## Target uniaxial stress for LiTaO3 (R-3c): search over strain along [0001] under uniaxial stress

The aim is to find the strain along [0001] under uniaxial stress at which LiTaO3 (R-3c) has a uniaxial stress of −1.53 GPa, to within 0.30 GPa. Calculations use CHGNet 0.3.0 in the chgnet package. We can run the calculation at -2, -1, +1 and +2 %, but not at any other setting.

Starting from +2 %, the calculation returns 3.18 GPa. The current result is too high, and more stretching needs more tensile stress. The search accordingly continues with −1 % and obtains −1.53 GPa. This is within the tolerance, so the search stops here.